The question is which strain along [0001] under uniaxial stress brings the uniaxial stress of CoNi2Pt2Si4 (P3m1) to 0.65 GPa, with a tolerance of 0.10 GPa. It is answered with PBE calculations in GPAW. Results can be obtained for -1, -0.5, +0.5 and +1 %, and for no setting in between or beyond.

The initial run is at -0.5 %. It gives -0.61 GPa. The value so far is too low. Since more stretching needs more tensile stress, the next setting is +1 %, which gives 1.18 GPa.

A linear estimate based on the last two runs gives roughly +0.56 %. The next run uses +0.5 %, nearest to that, and yields 0.60 GPa. This is within the tolerance, and the search ends here.

The table lists the runs above in the sequence in which they were made.

| strain (%) | uniaxial stress (GPa) |
|---|---|
| -0.5 | -0.61 |
| 1 | 1.18 |
| 0.5 | 0.60 |